### Tuning the minimum direct gap of Si7Ge (P-4m2) by biaxial strain in the (001) plane

Si7Ge (P-4m2), minimum direct gap. Want 1.152 eV, within 0.006 eV. Will scan biaxial strain in the (001) plane. G0W0@PBE calculations in VASP. Relaxation was done separately, with PBE. Settings are limited to -3, -2, -1 and 0 %. Other values cannot be run.

Run 1, at -1 %, gives 1.210 eV. Value too high so far. Direction unknown, so tried -2 %. Got 1.239 eV. Last step made it worse. Reversed to 0 %. Value: 1.149 eV. This is within the tolerance of the target. The search ends.

Here are the runs in the order they were done.

```
strain (%)  minimum direct gap (eV)
-1                            1.210
-2                            1.239
0                             1.149
```